# Finding the biaxial strain in the (0001) plane at which ZrHfS4 (P-3m1) reaches a target volume per atom

The goal is a volume per atom of 22.8 Å³ for ZrHfS4 (P-3m1), within 0.1 Å³, by adjusting the biaxial strain in the (0001) plane. The runs below were done with SevenNet-l3i5+D3(BJ) in SevenNet. Runs can be set up at 0, +1.5, +3 and +4.5 %, but not at any setting other than these.

I started at +1.5 %, which gives 22.3 Å³. So far the result is too low, and because stretching a crystal usually gives it more volume, the search moves to +4.5 %. That run gives 23.2 Å³.

Drawing a straight line through the last two points puts the target near +3.2 %. I used +3 %, the closest available setting, and got 22.8 Å³. That falls within the tolerance around the target, which ends the search.

Below is a summary of the runs discussed so far, listed in the order they were done.

| strain (%) | volume per atom (Å³) |
|---|---|
| 1.5 | 22.3 |
| 4.5 | 23.2 |
| 3 | 22.8 |